**Adjusting the strain along [1-100] under uniaxial stress until Ni4Bi3Sb (P-6m2) has the required volume per atom**

Goal: find the strain along [1-100] under uniaxial stress at which Ni4Bi3Sb (P-6m2) has a volume per atom of 18.557 Å³ (±0.020 Å³). All runs used PBEsol in VASP. Runs are only available at -3, -1.5, 0, +1.5 and +3 %.

At -3 % the result is 18.213 Å³. Stretching a crystal usually gives it more volume. With the current value too low, that points to 0 %, and the run there gives 18.371 Å³. Drawing a straight line through the last two results gives about +3.5 %. At +3 %, the closest setting, the result is 18.546 Å³. That meets the target of 18.557 Å³ within the tolerance, so no further runs are needed.